The task is to find, among 11 crystals that contain germanium, one with a minimum direct gap of 1.6 eV, within 0.2 eV. Candidates are calculated one by one with GLLB-SC in GPAW. Structure relaxation was done separately, with r2SCAN.

Already known for all candidates is the mean atomic mass, listed here:

```
candidate,mean atomic mass (u)
HfTi2GeO8 (P2),39.6
RuGe (P2_13),86.8
CaGeN2 (R-3m),35.2
Ga4GeO8 (C2/m),36.9
ZrSi3GeSnN8 (R3m),34.2
Mg2TiGeO6 (R3),26.5
SiGe5 (I-4m2),65.2
GeSn2Te2Se (P3m1),107.4
Ge2N2O (Cmc2_1),37.9
Si4Ge5Sn (I-4),59.4
Ge4Te2SeS (C2/m),82.1
```

We rely on a trend seen in crystals that contain germanium. There, the minimum direct gap is mostly smaller when the mean atomic mass is higher. The trend applies only to crystals that contain germanium.

First comes RuGe. The calculated minimum direct gap is 0.3 eV.

The result is below the target, so we pick a crystal with a lower mean atomic mass. This is SiGe5, with 65.2 u. It yields 0.8 eV.

A linear estimate from the last two results points to a mean atomic mass of about 30.6 u. The closest candidate left is ZrSi3GeSnN8, with 34.2 u. Its result is 2.2 eV.

By a linear estimate, the target corresponds to a mean atomic mass of about 47.5 u. Among those left, HfTi2GeO8 (39.6 u) is closest. The calculation gives 5.0 eV.

HfTi2GeO8 does not follow the rule of thumb. Its result lies further from the target. The mean atomic mass is clearly not the only factor, and the search goes on. Since the result is too high, the next choice is Si4Ge5Sn, with a higher mean atomic mass of 59.4 u. The calculation gives 1.6 eV.

The result matches the target within the tolerance. The search ends with this crystal after five runs.